### Finding a crystal with the right elastic constant C11 among crystals that contain calcium

We have 14 crystals that contain calcium, and we want the one whose elastic constant C11 comes to 249 GPa, give or take 7 GPa. Each candidate gets its own MACE-MPA-0 calculation in MACE.

Here is the volume per atom for each candidate, known from earlier calculations:

```
candidate             volume per atom (Å³)
CaRu2O6 (P-31m)                     13.275
Ca2ZrTaO6 (P4/mmm)                  13.657
CaO (rock salt)                     14.105
CaRu2AsP (I4mm)                     17.340
BaCaAl4Si2Pb2 (P3m1)                25.968
CaIn2Si2O8 (P-3c1)                  15.323
CaGa2CdPd (P4/nmm)                  21.357
CaMgNb2P4 (P4/mmm)                  18.255
CaGdCuO4 (I4mm)                     12.190
CaMgZr2P4 (P4/mmm)                  19.660
Ca2SbPO6 (Fm-3m)                    12.371
Ca2TaAlO6 (P4/mmm)                  11.911
CaMgPt3O8 (R3m)                     12.818
CaMg4Sc (F-43m)                     25.957
```

Earlier results give a useful rule for crystals that contain calcium: where the volume per atom is larger, the elastic constant C11 is mostly lower. We let this guide the choice.

We begin with CaIn2Si2O8. The calculation gives 128 GPa.

This is below the target. The next crystal is Ca2TaAlO6, whose volume per atom of 11.911 Å³ is smaller. It gives 369 GPa.

A straight line through the two latest results crosses the target at a volume per atom of about 13.610 Å³. So we pick Ca2ZrTaO6, with 13.657 Å³, and get 245 GPa.

That matches the target of 249 GPa, and we can stop after three runs.